Which pressure gives ZrTiSiGe (Pm) the wanted change in volume per atom

The target was a change in volume per atom of −3.6 % for ZrTiSiGe (Pm), within 0.2 %, reached by varying the pressure. The calculations used MACE-MPA-0 in MACE. Runs were possible only at 3, 6, 9 and 12 GPa.

Run 1 was made at 3 GPa and gave −1.9 %. Since the opening run sat at the edge of the available settings and came out too high, only one direction was left to search. 9 GPa followed and returned −5.2 %. The last two results, joined by a straight line, pointed to about 6.1 GPa. The nearest setting was 6 GPa, which gave −3.6 %. The tolerance was met at this point, and the search for −3.6 % was complete.

All runs described above are listed below in the order in which they were made.

<table>
<tr><th>pressure (GPa)</th><th>change in volume (%)</th></tr>
<tr><td>3</td><td>−1.9</td></tr>
<tr><td>9</td><td>−5.2</td></tr>
<tr><td>6</td><td>−3.6</td></tr>
</table>